The aim was to find which of 12 crystals of three elements had a mean nearest-neighbour distance of 1.643 Å, within 0.030 Å. The mean nearest-neighbour distance was calculated for one candidate at a time with SevenNet-0 in SevenNet 0.13.0.

Each candidate's mean atomic mass, known beforehand, is given in the table below.

\begin{tabular}{lr}
\hline
candidate & mean atomic mass (u) \\
\hline
ZrTiSi4 (F222) & 41.91 \\
InAg2Ge (P4/mmm) & 100.80 \\
In7Cu4Sb (R3m) & 98.31 \\
CsCaH3 (cubic perovskite) & 35.20 \\
GaInS2 (I222) & 62.17 \\
HfTiN2 (P-3m1) & 63.59 \\
Pb2OF5 (C2/m) & 65.67 \\
MoSiN2 (P6\_3/mmc) & 38.01 \\
NiRuGe2 (P2\_1) & 76.26 \\
TiMn4Al8 (I4/mmm) & 37.19 \\
ZrSi3O8 (Fmm2) & 25.29 \\
ScGaO3 (R3m) & 32.54 \\
\hline
\end{tabular}

Previous results for crystals of three elements indicated that the mean nearest-neighbour distance mostly rose with the mean atomic mass, those with a higher mean atomic mass having a larger mean nearest-neighbour distance. The search followed this.

1. The calculation for GaInS2, taken first, gave 2.561 Å.
2. This was too high, so a crystal with a lower mean atomic mass came next: ZrSi3O8, whose mean atomic mass was 25.29 u. It gave 1.652 Å.

This crystal met the target within the tolerance, so the search ended here.